Using PBEsol in VASP, I search for the biaxial strain in the (001) plane that gives LiCl (rock salt) a maximum zone-centre phonon frequency without LO shift of 208.04 cm⁻¹, with a tolerance of 3.00 cm⁻¹. The workflow only runs at a fixed set of settings, so I can choose among 0, +1.2, +2.4 and +3.6 % and no other values.

At +2.4 %, the first calculation yields 248.51 cm⁻¹. That is too high, and one run does not tell me which way to go, so I make a second run at 0 %. It gives 208.62 cm⁻¹. The value is within the tolerance, which completes the search in two runs.